Which of 12 crystals of three elements comes to an effective electron mass of 0.662 mₑ, give or take 0.060 mₑ? To find out, PBE calculations in VASP 6.6.1 are run for one candidate at a time.

Earlier calculations give the band gap of each candidate, as listed in the table below.

| candidate | band gap (eV) |
|---|---|
| Ga2InN3 (R3) | 0.7 |
| Mg3Zn3P4 (P-43m) | 0.7 |
| CsClO3 (Pmn2_1) | 5.3 |
| ZrHfO4 (P2/c) | 4.1 |
| CsPbBr3 (cubic perovskite) | 1.8 |
| Ga3InN4 (Cm) | 0.9 |
| NaBiS2 (Cmmm) | 1.1 |
| Na3AsS4 (P-42_1c) | 1.5 |
| La3AlO6 (R-3) | 4.0 |
| Zn5Te3Se2 (Cm) | 0.9 |
| AlGaS3 (R3c) | 1.4 |
| GaSbO4 (P3_121) | 2.2 |

Within crystals of three elements, previous results suggest that a larger band gap usually comes with a larger effective electron mass, so the band gap serves as a guide. The first candidate is Mg3Zn3P4, with a calculated effective electron mass of 0.329 mₑ. The value is too low, which points to a larger band gap. The next choice, Na3AsS4 at 1.5 eV, yields 0.634 mₑ. With this the result falls inside the tolerance, which identifies the crystal that was looked for.